The question here is which share of Zn replaced by Cd gives Zn4SeS3 (Cm) a lattice parameter c of 6.82 Å, within 0.02 Å. We calculate the lattice parameter c with Stillinger-Weber, using LAMMPS. Our runs are limited to the settings 0, 25, 50, 75 and 100 %.

The first run, at 100 %, gives 7.21 Å.
I start at one end of the range, and the result is too high. This leaves settings on one side only. With 50 %, the value becomes 6.94 Å.
A straight line through the last two runs reaches the target at about 28 %. The nearest available setting is 25 %, which gives 6.81 Å.
This meets the target of 6.82 Å within the tolerance, and the search finishes after three runs.

Here are all the runs described above, listed from first to last:

| share replaced (%) | c (Å) |
|---|---|
| 100 | 7.21 |
| 50 | 6.94 |
| 25 | 6.81 |